### Picking a crystal with a given band gap from crystals of three elements

This search goes through 9 crystals of three elements to find one with a band gap of 2.35 eV, within 0.10 eV. The band gap is calculated for one candidate at a time, using HSE06@PBE in GPAW 26.7.0. Before these calculations, all structures were relaxed with LDA. The mean atomic mass is already known for every candidate, as listed below.

```
candidate,mean atomic mass (u)
W3MoO12 (I4mm),52.5
Sr3Mo2O9 (R-3c),42.8
ZrGeO4 (P-4m2),38.0
In2CdS4 (spinel),67.2
Rb2SnCl6 (Fm-3m),55.8
CdPbSe2 (R3m),119.4
Y2Te2S (P-6m2),93.0
LiAlSe2 (R-3m),48.0
NaTaO3 (cubic perovskite),50.4
```

In earlier results for crystals of three elements, the crystals with a smaller band gap were mostly the ones with a higher mean atomic mass, so we use the mean atomic mass to guide the search.

First up is ZrGeO4, with a band gap of 2.69 eV. That is too high. The next candidate, LiAlSe2, has a higher mean atomic mass (48.0 u) and gives 2.34 eV. This crystal meets the target of 2.35 eV within the tolerance, and the search ends.